For ZnO2 (Pa-3), I searched for the biaxial strain in the (001) plane that brings the volume per atom to 9.86 Å³ ± 0.02 Å³. All runs used SevenNet-l3i5 in SevenNet. Only the settings -4.5, -3, -1.5 and 0 % are open to me for calculations.

The first run, at 0 %, gave 10.14 Å³. So far the result is too high. It is known that stretching a crystal usually gives it more volume. On that basis I continued with −3 %, which gave 9.87 Å³. The result lies within the tolerance of the target, so no further runs are needed.